The search covered 13 crystals with the zinc-blende structure, and the aim was a minimum direct gap of 4.155 eV, within 0.200 eV. The minimum direct gap was obtained for each candidate in turn with HSE06 in Quantum ESPRESSO. Before these calculations, the structures had been relaxed with a different method, PBEsol. Already known for all candidates was the mean atomic mass, as shown in the following table.

```
candidate,mean atomic mass (u)
BP,20.89
MgS,28.18
ZnO,40.69
SiC,20.05
HgS,116.33
CuBr,71.72
BaO,76.66
BeS,20.54
CsCl,84.18
CuI,95.22
AlP,28.98
ZnS,48.72
CdS,72.23
```

Earlier results for crystals with the zinc-blende structure had shown that those with a higher mean atomic mass mostly had a smaller minimum direct gap, and this guided the choice.

Starting with HgS, the calculation gave 0.254 eV. The result fell short of the target, and a candidate with a lower mean atomic mass was chosen, ZnS at 48.72 u. This gave 3.314 eV. A straight line through the two most recent results met the target at a mean atomic mass of about 30.14 u. Since AlP came nearest with 28.98 u, it was taken next and gave 4.163 eV. This crystal was therefore the one sought, and the search ended after three runs.